The aim is to determine the pressure at which the lattice parameter c of Ga3AlN4 (Pm) reaches 5.3887 Å to within 0.0080 Å. The question is addressed through calculations with PBEsol in VASP. Runs were possible at 0, 5, 10, 15 and 20 GPa only, and the discussion below is confined to these settings.

The search begins at 0 GPa, where the result is 5.4767 Å.

At 5 GPa, the calculation gives 5.4319 Å. This setting was selected because the preceding value was too high and because pressure usually shortens the lattice parameters.

Drawing a straight line through the two most recent results, the target would be met at approximately 9.8 GPa. The calculation is therefore made at 10 GPa, the nearest available setting, and gives 5.3914 Å.

This lies within the tolerance, and the search therefore ends after three runs.